## Screening crystals that contain molybdenum for a specified volume per atom

The question is which of 10 crystals that contain molybdenum reaches a volume per atom of 10.9 Å³ to within 0.2 Å³. Candidates are calculated one after another with AM05 in SIESTA. The candidates with their known mean atomic mass are as follows.

| candidate | mean atomic mass (u) |
|---|---|
| W3Mo (P4/mmm) | 161.87 |
| AlMo3 (Fm-3m) | 78.71 |
| Co5Mo3 (R32) | 72.81 |
| TaMo2 (Fmmm) | 124.28 |
| AlMo4S8 (F-43m) | 51.33 |
| TiNbMo2N4 (Pmmm) | 48.59 |
| HfMoSi (Pnma) | 100.84 |
| NbMo2 (Fmmm) | 94.94 |
| Ti3Mo3C5 (Cm) | 44.68 |
| CoMo (CsCl type) | 77.44 |

Among crystals that contain molybdenum, earlier calculations indicate that a higher mean atomic mass usually goes with a larger volume per atom, and the search is guided accordingly.

The calculation of NbMo2, as first candidate, yields 16.0 Å³. This is too high, so a crystal with a lower mean atomic mass is taken next: Ti3Mo3C5, with 44.68 u. It gives 10.8 Å³. This is the crystal that was sought, and the search ends.